Suppose we want the lattice parameter a of Al2Au (antifluorite) to be 5.94 Å, give or take 0.01 Å. What pressure is needed? Calculations with PBEsol, using ABINIT, will tell us. Runs are possible at 0, 4, 8, 12 and 16 GPa, and at no other settings in between or beyond these.

Starting at 0 GPa, we obtain 6.01 Å. With the value currently too high, we can use the fact that pressure usually shortens the lattice parameters. This points us to 8 GPa, which gives 5.89 Å. A linear estimate from the last two runs points to about 4.7 GPa. The nearest setting we can use is 4 GPa, and it gives 5.94 Å. That is close enough to the target of 5.94 Å, and we can stop.